Using revPBE in Quantum ESPRESSO, the density is calculated candidate by candidate until one of the 11 crystals of four elements comes within 0.30 g/cm³ of 12.88 g/cm³.

For each candidate, the table gives the mean atomic mass, which is known beforehand.

```
candidate,structure,mean atomic mass (u)
NbMoCN,P3m1,54
Al2GaInN4,P-42m,37
In3SbAsP,P3m1,95
AlGa2InP4,P-42m,51
Hf6SiSnB,P-6,137
Ba2ZnTeO6,Fm-3m,56
Nb3AlPtW3,R3,132
LuGa2InO6,Cm,53
Nb3AlPtMo3,R3,99
Cr6SiSnB,P-6,52
Hf2TiC2N,P3m1,74
```

Guided by earlier results for crystals of four elements, the search assumes that a higher mean atomic mass mostly means a higher density.

For Al2GaInN4, the first candidate, the result is 4.98 g/cm³. The result falls short of the target. Moving to a higher mean atomic mass, the next candidate is Nb3AlPtW3 (132 u), which gives 13.06 g/cm³. The search ends here, since this crystal meets the target of 12.88 g/cm³.